### Which of the crystals that contain platinum has the wanted density of states near the Fermi level

Which of the 8 crystals that contain platinum has a density of states near the Fermi level of 0.433 states/eV per atom, within 0.010 states/eV per atom? We calculate the density of states near the Fermi level of one candidate after another with vdW-DF-cx in SIESTA 5.4.2. The geometries were taken from an earlier relaxation with PBE+D3(BJ), a method different from the one used here.

The mean atomic mass is already known for every candidate and is listed below:

\begin{tabular}{lrr}
\hline
candidate & structure & mean atomic mass (u) \\
\hline
VPtTe2Se2 & Cm & 109.9 \\
NbPtSnS6 & Cm & 66.6 \\
PtTe2 & CdI2 type & 150.1 \\
VPt2Te2Se4 & P-3m1 & 112.5 \\
TiPtTe4 & P2/m & 125.6 \\
VPtSe4 & C2/m & 93.7 \\
PtSnSe4 & C2/m & 104.9 \\
ZrPtSe4 & P-3m1 & 100.4 \\
\hline
\end{tabular}

To decide which candidate to try, we rely on earlier results for crystals that contain platinum, in which those with a higher mean atomic mass mostly also have a higher density of states near the Fermi level.

1. The search starts with ZrPtSe4, for which the result is 0.150 states/eV per atom.
2. The result is too low, so we pick PtTe2, which has a higher mean atomic mass of 150.1 u. Its calculation gives 0.434 states/eV per atom.

The search is thus finished after two runs, since this crystal is the one we set out to find.